Screening of crystals of space group Fm-3m for a target formation energy

Among 14 crystals of space group Fm-3m, the aim was to find one with a formation energy of -2.826 eV/atom within 0.060 eV/atom. The formation energy was calculated for one candidate at a time with r2SCAN in GPAW 26.7.0. The table below lists the mean atomic mass, known in advance for each candidate.

| candidate | mean atomic mass (u) |
|---|---|
| Rb2SnBr6 | 85 |
| Na2TaBr6 | 78 |
| Ba3WO6 | 69 |
| RbLaV2O6 | 42 |
| Rb2TaBr6 | 92 |
| K2TaBr6 | 82 |
| Cs2PtBr6 | 104 |
| TaSn2BiO6 | 72 |
| KZr2AlO6 | 34 |
| Ba3WSe6 | 107 |
| Y6AlGaC2 | 65 |
| Na3YBr6 | 64 |
| NaLaZr2O6 | 44 |
| K3ScCl6 | 37 |

Candidates were selected using the trend found earlier for crystals of space group Fm-3m: a higher mean atomic mass mostly came with a higher formation energy.

For K2TaBr6, the first crystal calculated, the result was -1.576 eV/atom. The next candidate, RbLaV2O6, was chosen for its lower mean atomic mass of 42 u, because the previous value was too high. It gave -2.771 eV/atom. This crystal was therefore the one sought, and the search ended.